We want the density of SnTe (Pnma) to come to 6.20 g/cm³, give or take 0.02 g/cm³, and we look for the biaxial strain in the (100) plane that does this. Each run is an rVV10 calculation in the unnamed code. Only -3, -2, -1 and 0 % can be chosen as settings for a run.

We start at -3 % and obtain 6.31 g/cm³.

The value so far is too high. Since stretching a crystal usually lowers its density, the next run uses -1 %, which gives 6.09 g/cm³.

A linear estimate from the last two runs puts the target near -2.0 %. We run at -2 %, the closest available setting, and get 6.19 g/cm³.

That is within the tolerance, and the search ends here.